Calculations with LDA in GPAW 26.7.0 are used to identify which of 10 crystals that contain titanium has a volume per atom of 10.4 Å³, within 0.2 Å³. The candidates are treated one at a time. The following table gives the mean atomic mass of every candidate, which is known in advance.

| candidate | structure | mean atomic mass (u) |
|---|---|---|
| Ba2HfTiO6 | Fm-3m | 59.70 |
| TiAgPt2 | P-6m2 | 136.47 |
| KLaTi2O6 | Fm-3m | 36.97 |
| Ba2TiPbO6 | Amm2 | 62.57 |
| ZrTiGe2O8 | Immm | 34.36 |
| ZrHfTi2N4 | P2/m | 52.68 |
| Ti3NbAl2C2 | P3m1 | 39.31 |
| Ti3Ta3SiGe2 | P-62m | 95.53 |
| TiTaRe2 | Pmmm | 150.31 |
| Mg2TiGeO6 | R3 | 26.51 |

The choice is guided by earlier results for crystals that contain titanium, in which those with a higher mean atomic mass mostly also have a larger volume per atom.

1. Starting with TiAgPt2, the calculation gives a volume per atom of 15.0 Å³.
2. Since the value is too high, a candidate with a lower mean atomic mass follows, namely Ti3NbAl2C2 with 39.31 u. The calculation gives 13.4 Å³.
3. With the value too high, Mg2TiGeO6 is chosen next for its lower mean atomic mass of 26.51 u. Its result is 9.7 Å³.
4. A straight line through the last two results puts the target at a mean atomic mass of about 28.93 u. ZrTiGe2O8 comes nearest among those left, at 34.36 u. It gives 10.3 Å³.

The search is complete, since this crystal meets the target, 10.4 Å³.